# Thickness of a film with (010) faces as a means of setting the density of states near the Fermi level of PtSi (Pnma)

We determine the thickness of a film with (010) faces at which the density of states near the Fermi level of PtSi (Pnma) reaches 0.41 states/eV per atom to within 0.01 states/eV per atom, using PBE calculations in Quantum ESPRESSO 7.5. Runs are available exclusively at 3.6, 5.4, 7.3 and 9.1 Å, and no intermediate settings were examined.

An initial run at 3.6 Å yields 0.61 states/eV per atom. With the extreme setting yielding an excessive value in the first run, the remaining candidates all lie on a single side. The subsequent calculation at 7.3 Å returns 0.38 states/eV per atom.

The target lies between the results at 3.6 Å and 7.3 Å, so the next run is at 5.4 Å, which yields 0.41 states/eV per atom. This value meets the target within the tolerance, and no further calculations are required.